Adjustment of pressure to a target band gap in Na2AsPH8O10 (Pm)

For Na2AsPH8O10 (Pm), the pressure is sought at which the band gap equals 5.373 eV within a tolerance of 0.020 eV. The calculations use r2SCAN in VASP. At settings other than 0, 3, 6 and 9 GPa, no runs could be done.

The calculation at 0 GPa serves as a starting point and gives 5.045 eV.

The value from the first run is too low, and that run used the extreme setting. Accordingly, the search continues on the one remaining side with 6 GPa, which gives 5.364 eV.

The deviation from the target is now within the tolerance, and the search is concluded.